# Which of the crystals of 5 elements has the wanted minimum direct gap

The question is which of these 11 crystals of 5 elements has a minimum direct gap of 2.05 eV, within 0.10 eV. The minimum direct gap is calculated with r2SCAN in the unnamed code, one candidate at a time.

For each candidate, the mean nearest-neighbour distance from earlier calculations is as follows.

| candidate | mean nearest-neighbour distance (Å) |
|---|---|
| BaSrCa2Sb2O (I4mm) | 2.807 |
| BaSrZn2S2O2 (Amm2) | 2.260 |
| Zr2HfSnSe2O6 (Fmm2) | 2.103 |
| BaTa2Al2Pb3O12 (I4mm) | 2.096 |
| YNbSiGeS8 (I-4m2) | 2.252 |
| LuNbSiGeO8 (I-4m2) | 1.756 |
| Zr2HfSnS2O6 (Fmm2) | 2.076 |
| Zn4SiGeSn2O12 (R3) | 1.898 |
| ZnCuAgSnS4 (I-4) | 2.360 |
| NaLiTaNbO6 (R3) | 1.963 |
| ScAlGa4In2S12 (P1) | 2.366 |

Earlier results for crystals of 5 elements show that those with a larger mean nearest-neighbour distance mostly have a smaller minimum direct gap. That guides the choice of the next candidate. I started with ScAlGa4In2S12 and got a minimum direct gap of 1.34 eV. Since the value falls short, a candidate with a smaller mean nearest-neighbour distance comes next. That is YNbSiGeS8 (2.252 Å), which gives 1.02 eV. Against the rule of thumb, YNbSiGeS8 took the value further from the target. Clearly the mean nearest-neighbour distance does not decide everything, and the search continues. Since the value falls short, a candidate with a smaller mean nearest-neighbour distance comes next. That is Zn4SiGeSn2O12 (1.898 Å), which gives 2.50 eV. From the last two results, the linear estimate is a mean nearest-neighbour distance of about 2.006 Å. Among those left, NaLiTaNbO6 is nearest with 1.963 Å. It gives 3.81 eV. The result for NaLiTaNbO6 moved away from the target, against the rule of thumb, so the mean nearest-neighbour distance is not all that matters here. The search goes on. To bring the value down, the next candidate has a larger mean nearest-neighbour distance: Zr2HfSnSe2O6 (2.103 Å). The result is 2.12 eV. With this result inside the tolerance, the search is complete after five runs.